CrMo3N4 (P-6m2): setting the mean nearest-neighbour distance by biaxial strain in the (0001) plane

Target: a mean nearest-neighbour distance of 2.1185 Å for CrMo3N4 (P-6m2), within 0.0010 Å. The setting varied is biaxial strain in the (0001) plane, and each run uses r2SCAN+SOC in the unnamed code. Only the following settings can be calculated: -1.6, -0.8, 0, +0.8 and +1.6 %.

The search starts at 0 %, which gives 2.1048 Å. Because stretching a crystal usually moves its atoms apart, a value that is too low points towards +0.8 %. That setting yields 2.1114 Å. The straight line through the two most recent runs meets the target at about +1.66 %. At +1.6 %, the nearest setting, the result is 2.1180 Å. That is close enough to 2.1185 Å, and the search finishes here.